At which share of Hf replaced by Nb does the Young's modulus of HfC (rock salt) come to 484 GPa, within 3 GPa? The question was answered with PBEsol calculations carried out in Quantum ESPRESSO. Runs are available at 0, 25, 50 and 75 % and at no other settings, which means the setting in question can only be one of these.

A first calculation at 0 % yields 461 GPa. The first run sat at one end of the available settings, and its value came out too low. That left settings on one side only, so the search moved to 50 %, which gave 508 GPa. A linear estimate from the last two results places the target near 24 %. The closest setting available is 25 %, where the value is 485 GPa. Since the value is within the tolerance, the search ends at this run, having used three runs in total.